I want to find which of the 12 crystals of space group Pm reaches a density of 5.3 g/cm³, within 0.2 g/cm³. To answer this I calculate one candidate at a time with r2SCAN in the unnamed plane-wave code.

The mean atomic mass of each candidate is known in advance, as listed here.

```
candidate       mean atomic mass (u)
Si3Sn2C3                        44.7
CoIr3Si4                        93.5
Al4GaIn3                        65.3
TaNb7C2N2                       73.6
AlGaInB5N8                      23.6
HfTi2TaO8                       48.6
Zr2HfNbW4Si8                    88.4
Al4SbAsP2                       45.8
SiGe4SnN8                       39.2
Ni3PdIr4Si5Ge3                  88.1
In2AgAu5O4                     115.5
Pd7IrSi6Ge2                     78.2
```

Among crystals of space group Pm, a higher mean atomic mass has mostly gone with a higher density in earlier results, so I chose the next candidate on that basis. I began with CoIr3Si4. Its density comes out as 11.5 g/cm³. That is too high, so the next candidate should have a lower mean atomic mass. I chose SiGe4SnN8, whose mean atomic mass is 39.2 u. It gives 5.2 g/cm³. That matches the target of 5.3 g/cm³, and the search ends after two runs.